This part concerns MoP (WC type). Using PBEsol calculations in VASP, I search for the pressure at which its Debye temperature is 611.0 K, give or take 1.0 K. For this question I am limited to the settings 0, 2, 4, 6 and 8 GPa, and I cannot place runs between them.

I started at 0 GPa, which gives 604.3 K.

First run: extreme setting, value too low. Remaining settings lie on one side. Run at 2 GPa gives 610.4 K.

This result lies within the tolerance, and I ended the search at this point.